Goal: the share of Si replaced by Ge where Si3N4 (Fd-3m)'s lattice parameter a comes to 7.90 Å, within 0.03 Å. Calculations are done with PBE in GPAW. The choice of setting is limited to 0, 16.7, 66.7, 83.3 and 100 %.

Start at 66.7 %. The result is 8.15 Å.

This is above the target. With only one run, the direction is unclear. So we also run at 16.7 %. The result is 7.90 Å. The value lies within the tolerance, so we stop.